Locating a wanted elastic constant C44 among crystals of two elements

I ask which of 16 crystals of two elements has an elastic constant C44 of 17 GPa, within 4 GPa, and calculate the elastic constant C44 for one candidate at a time with PET-MAD-S 1.6 in UPET.

The following table collects the mean nearest-neighbour distances of the candidates, taken from earlier calculations.

| candidate | mean nearest-neighbour distance (Å) |
|---|---|
| AgPt (P4/mmm) | 2.8122 |
| Al7Mo (Pm-3) | 2.5384 |
| CaSe (rock salt) | 2.9718 |
| RbN3 (P4/mmm) | 1.6580 |
| Si7Pb3 (R3m) | 2.4837 |
| SiO2 (rutile) | 1.7590 |
| Si7Ge (P-43m) | 2.3642 |
| InTe (rock salt) | 3.1178 |
| KBr (CsCl type) | 3.4510 |
| Al3Te4 (Fd-3m) | 2.7162 |
| LiH (rock salt) | 2.0008 |
| Zn2Ag3 (R-3m) | 2.7503 |
| Mg2C (antifluorite) | 2.3554 |
| Zn2Ge (antifluorite) | 2.5868 |
| GaN (wurtzite) | 1.9454 |
| SnO2 (rutile) | 2.0591 |

The choice is guided by a trend seen earlier for crystals of two elements. Where the mean nearest-neighbour distance is larger, the elastic constant C44 is mostly lower. A first calculation, for GaN, gives an elastic constant C44 of 94 GPa. Since the result lies above the target, I choose a candidate with a larger mean nearest-neighbour distance. It is Zn2Ge (2.5868 Å), and the result is 32 GPa. On a straight line through the last two results the target lies at a mean nearest-neighbour distance of about 2.7420 Å, so I go to Zn2Ag3, which comes nearest among the rest at 2.7503 Å. It yields 20 GPa. This crystal fits 17 GPa, and it ends the search after three runs.